The goal is an effective hole mass of 1.513 mₑ, within 0.080 mₑ, found among 11 crystals that contain sodium. The effective hole mass of each candidate is calculated in turn with r2SCAN in VASP. The geometries used here had been relaxed with PBEsol first.

For reference, the table below gives the minimum direct gap of the candidates, taken from earlier calculations.

| candidate | minimum direct gap (eV) |
|---|---|
| RbNaLi2O2 (Pmn2_1) | 2.10 |
| Na2ZnPbO4 (C222_1) | 1.19 |
| Na3LiAl4O8 (C2) | 4.56 |
| NaInGeF6 (F-43m) | 4.41 |
| Na2Pd3Se4 (Fddd) | 0.73 |
| NaAgCl2 (P4/mmm) | 3.99 |
| NaNbS2 (P6_3/mmc) | 1.62 |
| NaInW2O8 (P2) | 3.49 |
| NaInPI (R3m) | 1.70 |
| KNa4AuSb2 (R-3m) | 1.22 |
| Na2ZnSnO4 (C222_1) | 2.23 |

Among crystals that contain sodium, a larger minimum direct gap has mostly gone with a larger effective hole mass in earlier results. That guides the choice here.

We start with NaNbS2 and get 0.628 mₑ. Since the result is too low, we turn to NaInW2O8, which has a larger minimum direct gap (3.49 eV). It gives 2.540 mₑ. By a linear estimate, the target needs a minimum direct gap of about 2.49 eV. Among the remaining crystals, Na2ZnSnO4 is closest at 2.23 eV. Its result is 1.449 mₑ. This is the crystal we were looking for, so the search stops here.